## Finding the biaxial strain in the (001) plane at which SrF2 (fluorite) reaches a target density

For SrF2 (fluorite), the biaxial strain in the (001) plane giving a density of 4.307 g/cm³ within 0.010 g/cm³ is located with PBE+D3(BJ) calculations in Quantum ESPRESSO 7.5. The accessible settings are limited to -3.6, -2.4, -1.2 and 0 %.

We start at −2.4 %, which gives 4.374 g/cm³. −1.2 % is chosen next because the value is too high and stretching a crystal usually lowers its density. It gives 4.306 g/cm³. The result matches the target of 4.307 g/cm³ within tolerance, and no further runs are needed.